The question is what biaxial strain in the (0001) plane brings the mean nearest-neighbour distance of MgSc2C2 (P-6m2) to 2.185 Å, give or take 0.001 Å. It is settled by MACE-MPA-0 calculations in MACE 0.3.16. The available settings are -1, -0.5, 0, +0.5 and +1 %, and no others.

A first run is made at 0 %. It gives 2.178 Å.

The value so far is too low. Since stretching a crystal usually moves its atoms apart, the next setting is +1 %, on the side this points to. It gives 2.185 Å. The result is within the tolerance. The search is complete after two runs.